Sought: which of 9 crystals that contain germanium has an estimated Vickers hardness of 20 GPa, within 1 GPa. The estimated Vickers hardness is calculated with PET-OMAD-S+D3(BJ) in UPET, one candidate at a time.

Values of volume per atom from earlier calculations are given for each candidate in the table below.

| candidate | volume per atom (Å³) |
|---|---|
| SiGe5N8 (I-4) | 10.829 |
| Ge5SnC6 (P31m) | 12.282 |
| SiGe5N8 (R-3m) | 9.481 |
| Si7GeC8 (Pm) | 10.351 |
| SiGe4SnN8 (Pm) | 12.303 |
| GeSn5C6 (P31m) | 14.896 |
| Si4GeC5 (R3m) | 10.465 |
| Ge5SnN8 (Pm) | 12.748 |
| Ge3C5 (Cm) | 10.119 |

Previous results for crystals that contain germanium indicate that a larger volume per atom mostly comes with a lower estimated Vickers hardness. Candidates were chosen with this in mind.

The search starts with SiGe5N8 (R-3m), for which an estimated Vickers hardness of 29 GPa is obtained. To bring the result down, Ge5SnC6 is calculated next, with a larger volume per atom of 12.282 Å³. It gives 20 GPa. With this, a crystal matching the target of 20 GPa is identified. The search ends here.